Which of 10 crystals that contain caesium has a band gap of 0.97 eV, within 0.08 eV? We calculate the band gap for one candidate at a time, with PW91 in Quantum ESPRESSO. We did not relax the structures again. They had been relaxed with PBEsol before.

The mean atomic mass is already known for every candidate. The table lists it.

| candidate | mean atomic mass (u) |
|---|---|
| Cs2SnPbBr3Cl3 (Pmmm) | 93.78 |
| Cs4SnTeS3 (Cc) | 97.13 |
| CsRbSI3Br3 (R3m) | 96.76 |
| CsRbCl2 (P-3m1) | 72.32 |
| Cs2SI3Br3 (R3m) | 102.03 |
| CsKPtF6 (F-43m) | 53.45 |
| Cs4SnTeS3 (R3m) | 97.13 |
| Cs2SnBr6 (Fm-3m) | 95.99 |
| Cs4SnTeS3 (Imm2) | 97.13 |
| Cs2SnCl6 (Fm-3m) | 66.36 |

The mean atomic mass helps us here. In earlier results for crystals that contain caesium, crystals with a higher mean atomic mass mostly had a smaller band gap.

1. The first candidate is Cs2SnCl6. Its band gap comes out as 2.65 eV.
2. The result is too high. A crystal with a higher mean atomic mass should help. We choose Cs2SnPbBr3Cl3, at 93.78 u, and get 0.94 eV.

With this crystal the search is complete.